Sought is a crystal among 10 crystals that contain bismuth whose shear modulus is 15 GPa (within 2 GPa). Candidates are calculated one after the other with r2SCAN, using the unnamed plane-wave code.

From earlier calculations, the following values of formation energy are available for the candidates:

```
candidate,structure,formation energy (eV/atom)
In2AgBiSe2,I-4m2,-0.324
Y4BiSb3,Pm-3m,-1.349
Li4Mg3Bi,Im-3m,-0.206
AlGaBi2,P3m1,0.002
YSc3Pt4Bi4,P-43m,-1.088
Ca6SiBiN2,Fm-3m,-0.976
K2TaBiO6,Fm-3m,-2.075
DyPtBi,half-Heusler,-0.977
InBi,zinc blende,-0.084
GaIn2BiO6,R3,-1.667
```

The candidates were chosen with the help of a trend seen in earlier results for crystals that contain bismuth: where the formation energy is higher, the shear modulus is mostly lower. For GaIn2BiO6, the first candidate, a shear modulus of 58 GPa is calculated. Too high a value is found, so the search moves to a higher formation energy. For In2AgBiSe2, with -0.324 eV/atom, 14 GPa is obtained. This crystal matches the target of 15 GPa within the tolerance and is taken as the result of the search.